### Finding a crystal with a chosen volume per atom among crystals that contain lead

Target: a volume per atom of 28.368 Å³, within 0.700 Å³. Candidates: 13 crystals that contain lead. I calculate them one by one with PBEsol, in VASP 6.6.1.

Known mean atomic mass for all candidates:

```
candidate        structure  mean atomic mass (u)
HgPbTeSe            P4/mmm                 153.6
Pb2HN                 R-3m                 107.4
SiGePb                  C2                 102.6
BaCaPb2O6           P4/mmm                  68.8
Li8PbO6                R-3                  23.9
Pb5As                  R32                 185.2
SnPb2TeS2             C2/m                 120.8
CaCu2PbSe4             I-4                  86.3
CaPbTe2               R-3m                 125.6
Cu4Hg2GePbSe2S6         Cm                  80.3
Ta6SnPb               Pm-3                 176.5
Pb4TeSeS2             P3m1                 137.4
Ge3Sn5Pb4             P3m1                 136.7
```

Among crystals that contain lead, a higher mean atomic mass has mostly gone with a larger volume per atom in earlier results. This guides my choice. Ta6SnPb comes first. It gives 18.472 Å³. Below target. The next choice is Pb5As, with a higher mean atomic mass of 185.2 u, giving 27.989 Å³. That matches 28.368 Å³, so the search ends here.